The aim is to find the share of Al replaced by In at which Al (fcc) has a volume per atom of 18.65 Å³ within 0.50 Å³, using rSCAN calculations in VASP 6.6.1. Runs are available only at 0, 25, 50, 75 and 100 %.

A first calculation at 50 % yields 21.45 Å³.

Above target. A second point at 25 % is needed to see the direction and gives 18.49 Å³.

This is within the tolerance, and the search ends.

The exact target of 18.65 Å³ would lie near 26.4 %, judging by interpolation between runs.